The search looked for a heat capacity at 300 K of 22.61 J/(K·mol of atoms), within 0.20 J/(K·mol of atoms), among 11 crystals of three elements. Each candidate was calculated in turn in VASP at the PBEsol level. The following table lists the volume per atom of every candidate, as obtained in earlier calculations.

\begin{tabular}{lr}
\hline
candidate & volume per atom (Å³) \\
\hline
SrCuP (P6\_3/mmc) & 20.14 \\
Y3Zn2Tl (P-3m1) & 23.40 \\
SrAgP (P6\_3/mmc) & 22.55 \\
Mg5Se4S (Immm) & 19.64 \\
VGaO4 (Cmcm) & 11.53 \\
SrCd2Si2 (I4/mmm) & 21.93 \\
LiOsO3 (R3c) & 9.74 \\
MgCdTe2 (P-4m2) & 33.79 \\
RbInTe2 (I4/mcm) & 35.34 \\
SrRu2P2 (I4/mmm) & 17.78 \\
LiAlGe (half-Heusler) & 17.61 \\
\hline
\end{tabular}

The choice of candidates followed earlier results for crystals of three elements, in which a larger volume per atom mostly came with a higher heat capacity at 300 K.

1. The calculation for Y3Zn2Tl, the starting candidate, gave 25.29 J/(K·mol of atoms).
2. Since the value exceeded the target, the next candidate was VGaO4, with a smaller volume per atom of 11.53 Å³. Its result was 18.22 J/(K·mol of atoms).
3. A straight line through the last two results put the target at a volume per atom of about 18.90 Å³. Of the remaining candidates, Mg5Se4S came nearest, at 19.64 Å³, and it gave 23.93 J/(K·mol of atoms).
4. Drawing a straight line through the previous two results pointed to a volume per atom of about 17.77 Å³. Among those left, SrRu2P2 (17.78 Å³) was closest. Its result was 22.62 J/(K·mol of atoms).

The crystal therefore met the requirement, and the search stopped here.